Which of 12 crystals of space group C2/m has a minimum direct gap of 3.9 eV, within 0.2 eV? The candidates are calculated one by one with r2SCAN in VASP. Prior to these calculations, all structures were relaxed with PBE. For all candidates, the mean atomic mass is available beforehand. The values are as follows.

```
candidate,mean atomic mass (u)
Lu4ZrSe4O4,90
InCu7O4,52
TiO2,27
Mg4ZrSiO8,25
Bi4TeSeO4,111
LaScO3,46
AlGaO3,29
Lu4HfSe4O4,97
TaAlO4,45
Ba2SnPbO6,70
Sb4Te5Se,120
Lu4TiSe4O4,87
```

In earlier results for crystals of space group C2/m, the mean atomic mass and the minimum direct gap mostly move in opposite directions: a higher mean atomic mass goes with a smaller minimum direct gap. This is used to select candidates.

Starting with Lu4ZrSe4O4, the calculation gives a minimum direct gap of 1.0 eV. This is too low, so a crystal with a lower mean atomic mass is taken next: AlGaO3, whose mean atomic mass is 29 u. It gives 3.7 eV. This crystal is therefore the one sought, and the search ends.